**Selecting one of the crystals that contain iodine by its mean nearest-neighbour distance**

The search looks among 8 crystals that contain iodine for one with a mean nearest-neighbour distance of 2.47 Å, within 0.03 Å. Each candidate is calculated in turn with PET-OMat-S in UPET.

The table lists the candidates with their known mean atomic mass.

| candidate | mean atomic mass (u) |
|---|---|
| CaBiI (Fmmm) | 125 |
| LiBiI4 (Imma) | 121 |
| Mg2AsI (R3m) | 63 |
| Cs2LiSbI4Br2 (Pm) | 106 |
| Ca2MgHgI2N2 (Cmm2) | 73 |
| CsRbCdSnI6 (P2/m) | 121 |
| LiCuHgI4 (P222) | 111 |
| RbTlSn2I6 (P4/mmm) | 129 |

In crystals that contain iodine, the mean atomic mass and the mean nearest-neighbour distance mostly rise together, as earlier results show. Those with a higher mean atomic mass thus tend to have a larger mean nearest-neighbour distance. This guided the search. The first calculation, for CaBiI, gives 3.13 Å. The value is too high. The search moves to a lower mean atomic mass. Ca2MgHgI2N2, with 73 u, gives 2.38 Å. This is too low. A crystal with a higher mean atomic mass is next. This is Cs2LiSbI4Br2, with a mean atomic mass of 106 u. It gives 2.94 Å. Of the values computed in three runs, the one for Ca2MgHgI2N2 (2.38 Å) came closest. By those results and the search rule, the wanted crystal should have a mean atomic mass between 73 u and 106 u. No untried candidate falls there, so the search ends without a result.